Sought is the strain along [010] under uniaxial stress at which Ti3Nb5N8 (P2/m) has a density of 7.515 g/cm³, within 0.004 g/cm³. Calculations with PBEsol in VASP are used. The settings available for runs are limited to -3, -2, -1 and 0 %.

The first run, at 0 %, gives 7.434 g/cm³. It is known that stretching a crystal usually lowers its density. With the current value too low, −1 % was therefore chosen next, and 7.462 g/cm³ was obtained. From a straight line through the last two results, the target is expected at about −2.9 %. The run at −3 %, the nearest possible, gives 7.514 g/cm³. With this, 7.515 g/cm³ is matched within the tolerance after three runs, and the search is closed.